What biaxial strain in the (11-20) plane gives SiGe (R-3m) the volume per atom we are after

We set out to find which biaxial strain in the (11-20) plane gives SiGe (R-3m) a volume per atom of 21.29 Å³, within 0.02 Å³, by calculating with Tersoff in LAMMPS. Any answer has to come from a short list, since runs are available at -1.5, -1, -0.5 and 0 % and nowhere in between.

We begin at −1 %, which yields 20.97 Å³. At this point the value is too low. It is well established that stretching a crystal usually gives it more volume, so 0 % is the sensible next step. It gives 21.28 Å³. The result is within the tolerance, so the search finishes after two runs.